**Mean nearest-neighbour distance among crystals that contain arsenic**

The task is to find, among 9 crystals that contain arsenic, a crystal whose mean nearest-neighbour distance is 2.8244 Å to within 0.0090 Å. The mean nearest-neighbour distance is computed with LDA in SIESTA, one crystal after another. For each candidate we already have the mean atomic mass, which is shown here.

| candidate | structure | mean atomic mass (u) |
|---|---|---|
| BaRh2As2 | I4/mmm | 98.60 |
| Ga2In3AsN4 | R3m | 61.49 |
| AlIn5As2P4 | Cm | 72.90 |
| Ga3AlAs4 | Cm | 66.98 |
| Cd2Sn2AsP3 | C2 | 78.76 |
| AlGaAsP | Pmm2 | 50.65 |
| Al3In2As3P2 | R3m | 59.73 |
| ZnSbAsO | P4/nmm | 69.52 |
| Cs2NiAsI | Ima2 | 105.27 |

Earlier results for crystals that contain arsenic show that those with a higher mean atomic mass mostly have a larger mean nearest-neighbour distance. We use this to decide which candidate to try next.

The first candidate is ZnSbAsO, and its mean nearest-neighbour distance comes out as 2.4044 Å. The result is below target, so Cs2NiAsI, with a higher mean atomic mass of 105.27 u, is next. It gives 2.8215 Å. So this is the crystal we were looking for.